# Finding the biaxial strain in the (0001) plane that gives WMoSeS3 (R3m) a chosen band gap

Using LAK in VASP, we look for the biaxial strain in the (0001) plane at which WMoSeS3 (R3m) has a band gap of 0.424 eV, give or take 0.040 eV. The geometries used here come from an earlier relaxation with rev-vdW-DF2. The available settings are -3, -1.5, 0 and +1.5 %. Calculations at any other setting cannot be requested.

At -1.5 %, the first calculation gives 1.057 eV. The result lies above the target. A second run at +1.5 % is needed to find the direction, and it gives 0.420 eV. The result is within the tolerance, which ends the search.